To find which of 12 crystals that contain aluminium had an effective electron mass of 0.57 mₑ (tolerance 0.02 mₑ), I calculated the effective electron mass candidate by candidate using GPAW with MS2. All structures had been relaxed with r2SCAN first, and the calculations here were done on those.

Earlier calculations had given the minimum direct gap for every candidate, listed below.

| candidate | structure | minimum direct gap (eV) |
|---|---|---|
| AlPO4 | I-4 | 6.277 |
| AlIn2As3 | Pm | 0.673 |
| BaHfAl2O6 | P4/mmm | 2.712 |
| AlTlAsP | R3m | 0.490 |
| ScAlO3 | cubic perovskite | 2.680 |
| AlGaIn2O6 | Cm | 1.809 |
| LuAlGa2O6 | R3 | 3.557 |
| Al2TeSe4 | I4/m | 2.127 |
| AlB2SbP2 | P3m1 | 1.204 |
| LuAlGa2S6 | R3 | 1.559 |
| CaHfAl2O6 | P4/mmm | 3.109 |
| Al5GaN6 | P4/mmm | 3.603 |

Among crystals that contain aluminium, earlier results showed minimum direct gap and effective electron mass mostly rising together: a larger minimum direct gap usually meant a larger effective electron mass. This guided the choice.

1. First I calculated AlGaIn2O6. Its effective electron mass was 0.22 mₑ.
2. That was too low, so I took a crystal with a larger minimum direct gap next: Al5GaN6, with a minimum direct gap of 3.603 eV. It gave 0.51 mₑ.
3. Too low, so I moved to a larger minimum direct gap and tried AlPO4, whose minimum direct gap is 6.277 eV. The result was 0.56 mₑ.

Since that was close enough to 0.57 mₑ, this crystal was the one sought.